At which strain along [0001] under uniaxial stress does the transverse strain of TiCrN2 (P3m1) come to −0.6 %, within 0.1 %? We answer this with PBE calculations in VASP. Runs are available at -1.5, -0.75, +0.75 and +1.5 % and at no other setting.

A first calculation at −0.75 % gives 0.3 %. It is known that a crystal that is stretched in one direction usually shrinks across it. As the present result is too high, the search continues with +1.5 % and finds −0.6 %. The result lies within the tolerance, which ends the search after two runs.